### Control of the band gap of AlGaInP3 (P3m1) by biaxial strain in the (11-20) plane

This search seeks the biaxial strain in the (11-20) plane at which the band gap of AlGaInP3 (P3m1) equals 1.06 eV within 0.01 eV, computed with PBE+D3(BJ) in CP2K 2026.2. The underlying crystal structures were obtained by relaxation with PBEsol. The accessible settings are restricted to 0, +0.75, +1.5 and +2.25 %.

The run at 0 % returns 1.21 eV. The opening run at an extreme setting came out too high, which leaves settings on one side only. At +0.75 %, the value is 1.17 eV. The linear estimate is about +2.81 %. Its nearest available setting, +2.25 %, returns 0.93 eV. From a straight line through the last two points, the target lies near +1.44 %. The run at +1.5 %, closest to it, yields 1.06 eV. This meets the target of 1.06 eV within tolerance, ending the search after four runs.